The aim is to find the number of layers at which the electron affinity of WSe2 (P6_3/mmc) reaches 3.85 eV, within 0.01 eV. Calculations with rVV10 in Quantum ESPRESSO are used to answer this. Because the runs were restricted to 1, 2, 3 and 5 layers, intermediate settings are not considered here.

At 3 layers, the initial calculation yields 3.93 eV.

With the result above the target and no direction yet known, a second run at 1 layer is needed. It gives 3.70 eV.

Between 1 layer and 3 layers the value passes the target, so the calculation continues at 2 layers, giving 3.85 eV.

Since the target of 3.85 eV is met within the tolerance, the search stops here.